# Crystals that contain silicon screened by effective hole mass

We seek, among 14 crystals that contain silicon, one whose effective hole mass is 1.469 mₑ within 0.100 mₑ, calculating the effective hole mass of one candidate at a time with mBJ in VASP 6.6.1. All structures were first relaxed with r2SCAN. The minimum direct gap of each candidate is known from earlier calculations:

| candidate | structure | minimum direct gap (eV) |
|---|---|---|
| Ti5SiN8 | F-43m | 1.142 |
| HfTi2SiO8 | Pmmm | 2.489 |
| Li2La2Si3O10 | I4/mmm | 4.128 |
| Si5Ge2SnC4 | R3 | 1.173 |
| ZrSi2GeO8 | P-1 | 4.160 |
| ZrSi5Ge2C4 | R3 | 1.226 |
| Si7SnC8 | F-43m | 2.172 |
| Zr2HfSiO8 | Pmmm | 2.870 |
| Si3SnO8 | Immm | 5.193 |
| TiSi2O6 | C2 | 5.160 |
| BeAl2SiAs4 | I-42m | 1.869 |
| LuScSi2O7 | C2/c | 5.511 |
| CdAgAuSiS4 | I-4 | 1.692 |
| LiCdAgSiS4 | I-4 | 3.091 |

For crystals that contain silicon, earlier results indicate that minimum direct gap and effective hole mass mostly rise together: a larger minimum direct gap usually means a larger effective hole mass. The next candidate is picked on this basis.

First candidate: Ti5SiN8, with an effective hole mass of 0.809 mₑ. Since the last result is too low, the next candidate has a larger minimum direct gap: Si7SnC8, at 2.172 eV, giving 0.566 mₑ. Against the rule of thumb, Si7SnC8 moved the result away from the target. Minimum direct gap alone does not decide, and the search goes on. Since the last result is too low, the next candidate has a larger minimum direct gap: LiCdAgSiS4, at 3.091 eV, giving 1.447 mₑ. The target is 1.469 mₑ, and this crystal meets it. Total: three runs.